Using SevenNet-0 in SevenNet 0.13.0, we calculate the mean nearest-neighbour distance of 15 crystals that contain scandium one by one until a value of 2.50 Å, within 0.04 Å, turns up. Below, each candidate appears with its mean atomic mass, which is already known.

| candidate | structure | mean atomic mass (u) |
|---|---|---|
| YScAl2N4 | Fmmm | 30.48 |
| ScAlIn2N4 | P3m1 | 44.70 |
| ScTaO4 | C2/c | 48.32 |
| ScInN2 | R-3m | 46.95 |
| ScAlGaN3 | I4mm | 30.61 |
| LaSc2FeO6 | R32 | 38.07 |
| GdScTe2 | R-3m | 114.35 |
| Sc3FeBC3 | Cm | 29.69 |
| ScBP2 | Amm2 | 29.43 |
| ScAlTl2F8 | I4/mmm | 52.72 |
| LuScO3 | P-3m1 | 53.58 |
| YSc2AlO6 | P-6m2 | 30.18 |
| ScGa2Ni2 | I4/mmm | 60.36 |
| NaLiSc2F8 | P2/m | 22.65 |
| ScPt | CsCl type | 120.02 |

Earlier results for crystals that contain scandium point to a trend. A higher mean atomic mass mostly comes with a larger mean nearest-neighbour distance, so we pick candidates accordingly. First up is Sc3FeBC3, which gives 1.89 Å. That's too low, so next is a crystal with a higher mean atomic mass: ScGa2Ni2, at 60.36 u. It gives 2.48 Å. That matches the target within the tolerance. This crystal is the one we were looking for.